Task: find the thickness of a film with (10-10) faces at which GaAs (wurtzite) has a minimum direct gap of 1.270 eV (tolerance 0.060 eV). Method: PBEsol, in SIESTA 5.4.2. Given: calculations can be carried out at 3.4, 6.9, 10.3 and 13.7 Å and at no intermediate or further setting.

At 10.3 Å, the first run gives 1.064 eV. The value is too low. One run does not give the direction, so a second run follows at 3.4 Å: 2.092 eV. Since the target falls between the results at 3.4 Å and 10.3 Å, the next run is at 6.9 Å, which lies between them. Result: 1.252 eV. This is close enough to the target, and the search ends here after three runs.